Locating a prescribed change in volume per atom within cadmium-doped crystals

The task is to find a crystal with a change in volume per atom of 1.65 %, within 0.20 %, among 14 cadmium-doped crystals. Each candidate is calculated separately with r2SCAN in VASP.

For each candidate, the distance to the site's neighbours is already known from previous calculations. The table below shows these values.

```
candidate	crystal structure	defect	mean distance to neighbours (Å)
TiAl6W	C2/m	Cd-doped, cell of 24 atoms	2.83
Tl2SnAs2S6	P-3	Cd-doped, cell of 33 atoms	2.54
CaRh2	cubic Laves	Cd-doped, cell of 24 atoms	3.08
BN	zinc blende	Cd-doped, cell of 54 atoms	1.94
CaCuP	P6_3/mmc	Cd-doped, cell of 24 atoms	2.47
Cu3AsS4	P-43m	Cd-doped, cell of 32 atoms	2.51
AlGa4InP6	R3	Cd-doped, cell of 24 atoms	2.52
Al2GaInSb4	Amm2	Cd-doped, cell of 32 atoms	2.82
AlF3	R-3c	Cd-doped, cell of 32 atoms	2.10
Au2P3	C2/m	Cd-doped, cell of 30 atoms	2.50
NaCrSe2	R-3m	Cd-doped, cell of 28 atoms	2.90
MgGa2SnAs4	I-42m	Cd-doped, cell of 40 atoms	2.64
Cu2HgBr4	I-42m	Cd-doped, cell of 35 atoms	2.64
SnSbPS6	R3	Cd-doped, cell of 36 atoms	2.73
```

Among cadmium-doped crystals, a larger distance to the site's neighbours has in earlier results mostly gone together with a smaller change in volume per atom. The search draws on this tendency. Starting with Cd-doped Tl2SnAs2S6, we obtain 0.75 %. The value lies below the target. A smaller distance to the site's neighbours is called for, and Cd-doped CaCuP, at 2.47 Å, gives 3.13 %. Through the two latest results we draw a straight line, which meets the target near a distance to the site's neighbours of 2.51 Å. We take Cd-doped Cu3AsS4, with 2.51 Å, and obtain 3.15 %. Contrary to the rule of thumb, Cd-doped Cu3AsS4 takes the result further from the target. Other factors besides the distance to the site's neighbours must play a part. We go on. Since the value is too high, the next candidate should have a larger distance to the site's neighbours. For Cd-doped AlGa4InP6 (2.52 Å), the result is 1.68 %. This value is close enough to the target of 1.65 %. The search among the crystals ends here.